**Strain along [010] under uniaxial stress needed for a given volume per atom in HfTa3O8 (Pmmm)**

Which strain along [010] under uniaxial stress gives HfTa3O8 (Pmmm) a volume per atom of 11.81 Å³, within 0.01 Å³? Runs with PBEsol in the unnamed plane-wave code settle it. Runs are possible only at the following settings: -4.5, -3, -1.5 and 0 %.

A run at 0 % yields 11.89 Å³. The value so far is too high. Since stretching a crystal usually gives it more volume, the next setting is -3 %. It gives 11.73 Å³. A straight line through the two latest runs points to about -1.5 %. The run at -1.5 %, closest to it, gives 11.81 Å³. That result is close enough to 11.81 Å³. The search stops after three runs.

The table below lists all runs in the order they were made.

```
strain (%)  volume per atom (Å³)
0                          11.89
-3                         11.73
-1.5                       11.81
```